The question addressed here is at which biaxial strain in the (001) plane the minimum direct gap of Ga2SbP (P-4m2) equals 0.792 eV to within 0.008 eV. Calculations with HSEsol in VASP are used to answer it. Structural relaxation preceded the calculations and was carried out with PBEsol. The available runs are restricted to the settings 0, +1, +2 and +3 %.

The initial run is made at +1 % and gives 0.816 eV. This is above the target, and a single run does not show in which direction to move. A second run is therefore made at +3 %. It gives 0.678 eV. With the target between the values obtained at +1 % and +3 %, the next run is placed at +2 %. The result is 0.796 eV. The result agrees with the target of 0.792 eV within the tolerance, so no further run is needed. Interpolation between the runs places exactly 0.792 eV at about +2.03 %.

All calculations are collected in the following table, in order of execution.

```
strain (%)  minimum direct gap (eV)
1                             0.816
3                             0.678
2                             0.796
```